# Solution: choosing one of the point defects in crystals that contain carbon by its substitution energy

I search 11 point defects in crystals that contain carbon for a substitution energy of −1.362 eV, allowing 0.200 eV. One candidate at a time, I compute the substitution energy with MACE-MPA-0+D3(BJ) in MACE 0.3.16.

Earlier calculations give the distance to the site's neighbours of each candidate, as listed below.

<table>
<tr><th>candidate</th><th>crystal structure</th><th>defect</th><th>mean distance to neighbours (Å)</th></tr>
<tr><td>Na2PdC2</td><td>P-3m1</td><td>As-doped, cell of 30 atoms</td><td>1.706</td></tr>
<tr><td>Si5SnC6</td><td>Cm</td><td>Al-doped, cell of 24 atoms</td><td>2.012</td></tr>
<tr><td>SiC</td><td>R3m</td><td>O-doped, cell of 70 atoms</td><td>2.016</td></tr>
<tr><td>C</td><td>Ia-3</td><td>Ga-doped, cell of 32 atoms</td><td>1.866</td></tr>
<tr><td>HfSiC2</td><td>P3m1</td><td>Al-doped, cell of 32 atoms</td><td>2.095</td></tr>
<tr><td>Si3Sn2C5</td><td>R3m</td><td>Ga-doped, cell of 30 atoms</td><td>2.076</td></tr>
<tr><td>MgCO3</td><td>R-3c</td><td>H-doped, cell of 30 atoms</td><td>1.136</td></tr>
<tr><td>LiC</td><td>Immm</td><td>B-doped, cell of 32 atoms</td><td>1.379</td></tr>
<tr><td>SnC</td><td>zinc blende</td><td>Bi-doped, cell of 32 atoms</td><td>2.318</td></tr>
<tr><td>Mg2C3</td><td>Pnnm</td><td>Y-doped, cell of 40 atoms</td><td>2.405</td></tr>
<tr><td>ZrSiC2</td><td>R3m</td><td>Al-doped, cell of 28 atoms</td><td>2.162</td></tr>
</table>

I choose using a trend from earlier results for point defects in crystals that contain carbon: where the distance to the site's neighbours is larger, the substitution energy is mostly lower.

My first choice is B-doped LiC, which gives 1.984 eV. Too high. I move to a larger distance to the site's neighbours and choose O-doped SiC (2.016 Å), which gives −1.342 eV. This crystal is the answer, and I need no further candidates.